### Tuning the lattice parameter a of Ga2O3 (C2/m) through the share of Ga replaced by Al

This search targets a lattice parameter a of 11.8292 Å (within 0.0200 Å) for Ga2O3 (C2/m) by varying the share of Ga replaced by Al. All runs use PBEsol in Quantum ESPRESSO. Calculations were feasible at 0, 25, 50, 75 and 100 % and at no other setting.

A first calculation at 50 % results in 12.1155 Å. This is too high, and a single run does not show which direction to take, so I run a second calculation at 0 %. It gives 12.2750 Å.

The change moved away from the target. I therefore try 100 %, on the opposite side, and obtain 11.8209 Å. This is close enough to 11.8292 Å to meet the tolerance, and I stopped there.